The question: at which pressure does the density of Ta2NbCo9 (P-3m1) reach 11.50 g/cm³, within 0.02 g/cm³? We answer it with SevenNet-0 calculations in SevenNet. Runs are possible only at 0, 2.5, 5, 7.5 and 10 GPa.

The search begins at 0 GPa, where the value is 11.27 g/cm³. So far the value is too low. Physics helps here: pressure raises the density. The next run therefore uses 2.5 GPa and gives 11.40 g/cm³. The linear estimate from the last two runs is about 4.4 GPa. We take 5 GPa, the closest available setting. The result is 11.51 g/cm³. Close enough. The search stops after three runs.